The aim is to establish, by PBEsol calculations in VASP, the pressure at which the c-axis lattice thermal conductivity at 300 K of LaLuO3 (P3m1) equals 4.4 W/(m K) to within 0.4 W/(m K). Only the settings 0, 3, 6 and 12 GPa are available for calculation.

A first calculation at 12 GPa yields 11.6 W/(m K). Because the first setting was at the edge of the range and its value was too high, the remaining settings all lie in one direction. 6 GPa follows and returns 7.9 W/(m K).

Drawing a straight line through the two most recent results puts the target near 0.3 GPa. At 0 GPa, the closest available setting, the result is 4.3 W/(m K). This is within tolerance of the target, so the search ends after three runs.